Using r2SCAN in GPAW, we calculate the minimum direct gap of 14 crystals of four elements one after another until one reaches 4.2 eV within 0.1 eV. The following table gives the mean atomic mass of each candidate, available before the search.

\begin{tabular}{lrr}
\hline
candidate & structure & mean atomic mass (u) \\
\hline
CdAg2SiS4 & I-42m & 60.56 \\
KSnI2Br & Amm2 & 98.30 \\
SrTi2SnO6 & Fm-3m & 39.81 \\
Mg2InCuS4 & I-42m & 44.40 \\
GaAg2BiS4 & I-42m & 77.84 \\
HfTiPb2O6 & P4/mmm & 73.68 \\
GeSnTeSe & R3m & 99.48 \\
YSc2AlO6 & R32 & 30.18 \\
MgZrTiO5 & Amm2 & 30.42 \\
Al4SbP2N & P-4m2 & 38.21 \\
Zn4CdTe4Se & R3m & 96.33 \\
BaTaNO2 & P4/mmm & 72.86 \\
HfAl2PbO6 & P4/mmm & 53.56 \\
Zn2Al3InO8 & Cm & 32.47 \\
\hline
\end{tabular}

Earlier results for crystals of four elements show that those with a higher mean atomic mass mostly have a smaller minimum direct gap, and this trend guides the choice among the candidates. A first calculation for BaTaNO2 gives 0.7 eV. The value falls short of the target, and we choose YSc2AlO6, whose mean atomic mass is lower at 30.18 u. It gives 4.2 eV. The result identifies this crystal as the one sought.